## Selecting among crystals that contain sulfur by Young's modulus

Using MACE-MPA-0+D3(BJ) in MACE, we calculate the Young's modulus of 14 crystals that contain sulfur one by one until a value of 88 GPa, within 3 GPa, is found. The formation energy of each candidate is known from earlier calculations and is listed below.

```
candidate          formation energy (eV/atom)
NbReWS6 (Cm)                          -0.8985
Al3GaS6 (R3)                          -1.0279
Zn3SeS2 (C222)                        -0.6349
ZnBe3Se3S (R3m)                       -0.8049
CaSn3S4 (Pm-3m)                       -0.9774
Bi4TeSe2S3 (P2/m)                     -0.3928
Zr3Hf3SN6O2 (Cm)                      -2.0720
In4Se3S (C2/m)                        -0.5283
Sn5Se2S8 (P3m1)                       -0.5178
AlGa2InS6 (Cm)                        -0.8310
Sn2SeS3 (P3m1)                        -0.5091
Zn5CdSe2S4 (Cm)                       -0.7672
Ga2SeS4 (C2/m)                        -0.5057
Zr3HfS8 (C2/c)                        -1.5311
```

Among crystals that contain sulfur, a higher formation energy mostly goes with a lower Young's modulus, according to earlier results. The search uses this trend.

ZnBe3Se3S is calculated first and gives a Young's modulus of 114 GPa. Being above the target, the result calls for a higher formation energy. The next candidate, Sn2SeS3 at -0.5091 eV/atom, gives 56 GPa. A straight line through the last two results puts the target at a formation energy of about -0.6723 eV/atom. Of the remaining candidates, Zn3SeS2 comes nearest (-0.6349 eV/atom), and it gives 89 GPa. This crystal meets the target, and no further candidates are examined.